We sought, among 14 crystals of space group P3m1, one with an effective hole mass of 0.47 mₑ, within 0.02 mₑ. The effective hole mass was calculated for one candidate at a time, using r2SCAN+SOC in the unnamed code. Below, the candidates are listed together with their band gap, taken from earlier calculations.

| candidate | band gap (eV) |
|---|---|
| Si11Ge | 0.70 |
| ScIn2BN4 | 0.95 |
| Si5SnC6 | 1.24 |
| B3SbAsP | 0.52 |
| ZnCdHgSe3 | 0.31 |
| MgCd5Te3Se3 | 0.60 |
| Si5GeC6 | 2.10 |
| MgCdHgSe3 | 0.57 |
| BeCdHgSe3 | 0.55 |
| Al3SbAsP | 0.63 |
| MgPb5Te3Se3 | 0.56 |
| CdHgSnSe3 | 0.51 |
| Ga5In3N8 | 0.74 |
| Sc3Ga5N8 | 2.48 |

In earlier results for crystals of space group P3m1, those with a larger band gap were mostly found to have a larger effective hole mass, and the candidates were selected accordingly.

The first candidate, Al3SbAsP, gives an effective hole mass of 0.25 mₑ. Next, Si5SnC6 was chosen for its larger band gap of 1.24 eV, since the previous value was too low. It yields 0.75 mₑ. Assuming a linear relation between the last two points, the target corresponds to a band gap of roughly 0.90 eV. Among the candidates left, ScIn2BN4 is closest at 0.95 eV, and it yields 0.46 mₑ. The search among crystals stopped here, with the sought crystal identified after three runs.